Using TASK in GPAW, I went through 11 crystals that contain tin one at a time to find one with a band gap of 1.23 eV, allowing 0.07 eV. I used structures that had been relaxed beforehand with r2SCAN+rVV10. Each candidate's mean atomic mass was known in advance and is given here.

```
candidate     structure  mean atomic mass (u)
Sn3Sb6Te7Se5         P1                 113.1
Ge5Sn3Se8            P1                  84.4
SnSb2TeSe3           P1                 103.8
SnSb2Te4           C2/m                 124.7
SnPbBr4          P4/nmm                 107.6
MgSnTeS             R3m                  75.7
Sn2TeSe          Pmn2_1                 111.0
GeSn3Se4         Cmc2_1                  93.1
Sn3Sb6Te11Se         Cm                 122.3
Sn3O4            P2_1/c                  60.0
Ge7SnSe8             Cm                  78.7
```

In earlier results for crystals that contain tin, the band gap was mostly smaller when the mean atomic mass was higher, which I used to pick the next candidate. First I calculated SnSb2Te4. Its band gap was 0.57 eV. The result was below the target, so the next candidate needed a lower mean atomic mass. I chose SnPbBr4 (107.6 u), which gave 2.29 eV. A straight line through the last two results put the target at a mean atomic mass of about 118.1 u. Of the crystals left, Sn3Sb6Te11Se came nearest (122.3 u), and it gave 0.60 eV. From a linear estimate based on the last two results, the target corresponded to a mean atomic mass of roughly 116.8 u. The closest remaining candidate was Sn3Sb6Te7Se5, at 113.1 u, which gave 0.67 eV. Since the value was too low, I went for Sn2TeSe, with a lower mean atomic mass of 111.0 u. It came out at 0.92 eV. No untried candidate had a mean atomic mass between 107.6 u and 111.0 u, which is where the results and the search rule placed the crystal we were after. I closed the search at that point. The closest value came from Sn2TeSe, at 0.92 eV.